# Reaching a set minimum direct gap in GaInP2 (P3m1) by changing the pressure

For GaInP2 (P3m1), which pressure brings the minimum direct gap to 1.379 eV, within 0.005 eV? We calculate it with G0W0@PBE, using ABINIT. The crystal structures were relaxed beforehand with PBEsol, a different method from the one used here. Any run has to use one of 0, 0.5, 1 and 1.5 GPa. Settings in between are not available.

At 0 GPa the result is 1.268 eV.

The first run used a setting at the end of the range. Its result was too low. Only settings on one side remain. The next run uses 1 GPa. It gives 1.342 eV.

Drawing a line through the last two points puts the target near 1.50 GPa. We take 1.5 GPa, the closest option, and get 1.377 eV.

That is within the tolerance, so the search stops here.